At which share of P replaced by As does the band gap of AlInP2 (P-4m2) reach 0.72 eV, within 0.05 eV? PBE+D3(BJ) calculations in Quantum ESPRESSO answer this. A relaxation with PBE provides the crystal structures used here. Runs are possible at 0, 25, 50, 75 and 100 %, and at no other setting.

At 50 %, the first calculation yields 0.89 eV. The value is too high. A single run cannot show the direction, so a second run at 25 % follows and gives 1.23 eV.

Since the step went the wrong way, we go to 75 % on the other side and get 0.70 eV. That is close enough to the target 0.72 eV, and the search ends. It takes three runs in total. An interpolation between the runs gives about 72.4 % for exactly 0.72 eV.